I searched 9 crystals with the cubic perovskite structure for a Young's modulus of 37 GPa, allowing 7 GPa either way, calculating one candidate at a time with SevenNet-0 in SevenNet.

For reference, this table shows the formation energy of each candidate from earlier calculations.

```
candidate  formation energy (eV/atom)
SrHfO3                         −3.399
SrZrO3                         −3.221
TaZnO3                         −1.933
TaHgO3                         −1.909
AlInO3                         −1.889
CsCdCl3                        −1.557
TaCdO3                         −2.021
RbCdBr3                        −1.322
KMnH3                          −0.046
```

Earlier results show that, among crystals with the cubic perovskite structure, a higher formation energy mostly goes with a lower Young's modulus. This guided which candidate I tried next.

First I calculated TaZnO3 and got 155 GPa. The value lies above the target, so I went on to RbCdBr3, whose formation energy is higher (−1.322 eV/atom). It gave 27 GPa. From a linear estimate through the last two results, the target lies near a formation energy of −1.370 eV/atom. The closest remaining candidate is CsCdCl3, at −1.557 eV/atom. It gave 32 GPa. With this result within the tolerance, the search is over after three runs, and this is the crystal I was after.